### Searching crystals that contain palladium for a chosen orbital moment of the most magnetic element

The question is which of 13 crystals that contain palladium has an orbital moment of the most magnetic element of 0.0165 μB, within 0.0030 μB. We calculate the orbital moment of the most magnetic element with PBEsol in VASP, one candidate at a time. We can start from what earlier calculations tell us, namely the maximum atomic spin moment of each candidate:

| candidate | max. spin moment of an atom (μB) |
|---|---|
| Co2PdPt (Pmmm) | 1.85 |
| Ni2Pd (CdI2 type) | 0.72 |
| FeNi2Pd (P4/mmm) | 2.99 |
| FeCo2Pd (P4/mmm) | 2.77 |
| Fe2CoPd (I4/mmm) | 2.67 |
| Ti2MnAl2FePd2 (P-4m2) | 0.98 |
| Cr2Pd5Pt (I4/mmm) | 2.67 |
| MnPd7 (Cmmm) | 3.81 |
| CoPd (Pmma) | 1.90 |
| FeCoPdPt (Pmmm) | 2.98 |
| Co3Pd2 (P-3m1) | 1.79 |
| Fe2CoNi4Pd (Pmma) | 2.90 |
| MnInPd2 (Heusler) | 3.87 |

Among crystals that contain palladium, a larger maximum atomic spin moment has mostly gone with a lower orbital moment of the most magnetic element in earlier results, so we can use the maximum atomic spin moment as a guide.

First we calculate Fe2CoNi4Pd. The result is 0.0544 μB. Too high. We go to a larger maximum atomic spin moment and take MnInPd2, whose maximum atomic spin moment is 3.87 μB. That gives 0.0124 μB. The linear estimate says a maximum atomic spin moment of about 3.78 μB. The best match left is MnPd7, with 3.81 μB, and it comes out at 0.0136 μB. This is close enough to the target of 0.0165 μB, so the search can stop with this crystal.